The elastic constant C11 is to be calculated, candidate by candidate, for 13 crystals of three elements until one matches 289.43 GPa within 9.00 GPa. All runs use SevenNet-l3i5 in SevenNet.

The table lists the volume per atom for every candidate, taken from previous calculations.

```
candidate	structure	volume per atom (Å³)
FeCo6Pt	P4/mmm	11.574
CdGeN2	P3m1	13.995
Hg6Sb3As	R-3m	32.257
AlInO3	R-3c	10.261
SiSnC2	R3m	13.198
Ta2Al3C4	P6_3/mmc	11.342
AlInS3	P6_3/mmc	21.225
Y2Sc3N5	R-3m	12.849
YGaPt2	P6_3/mmc	19.089
B5As4P	R3m	13.559
TaAlFe2	Heusler	12.876
MnCdS2	P-3m1	19.428
CoAgAs2	P-3m1	17.307
```

Guided by earlier results for crystals of three elements, in which the elastic constant C11 is mostly lower where the volume per atom is larger, the search proceeds accordingly.

First, FeCo6Pt is calculated, yielding 270.26 GPa. The result falls short of the target. We turn to AlInO3, whose volume per atom is smaller at 10.261 Å³, and obtain 290.00 GPa. This crystal meets the target of 289.43 GPa within the tolerance, so the search stops here.